## Finding the right biaxial strain in the (001) plane for a chosen density in CrCS (Pmn2_1)

The question here is which biaxial strain in the (001) plane brings the density of CrCS (Pmn2_1) to 4.795 g/cm³, within 0.008 g/cm³. We answer it with SCAN calculations in VASP. The choice is limited to the settings that can actually be calculated, namely -0.8, 0, +0.8 and +1.6 %.

The search opens at 0 %, with a result of 4.734 g/cm³. Physics gives a clear hint here, since stretching a crystal usually lowers its density. As the value so far is too low, the next step is -0.8 %, which yields 4.793 g/cm³. That is within the tolerance, so the search ends here after two runs.